Goal: find the biaxial strain in the (001) plane at which SrLi3AlTe4 (P-43m) has a volume per atom of 32.53 Å³, within 0.07 Å³. We use PET-OMat-S calculations in UPET. Values are available at -2, -1, 0, +1 and +2 %. Other settings have no entries.

The first run, at 0 %, gives 31.87 Å³.
The last value was too low. It is known that stretching a crystal usually gives it more volume. The next run therefore uses +1 %, and the result is 32.20 Å³.
A linear estimate from the last two runs gives about +2.0 %. We run at the nearest setting, +2 %, and get 32.54 Å³.
That is within the tolerance. In total the search took three runs.

The runs are listed here in the order they were made.

| strain (%) | volume per atom (Å³) |
|---|---|
| 0 | 31.87 |
| 1 | 32.20 |
| 2 | 32.54 |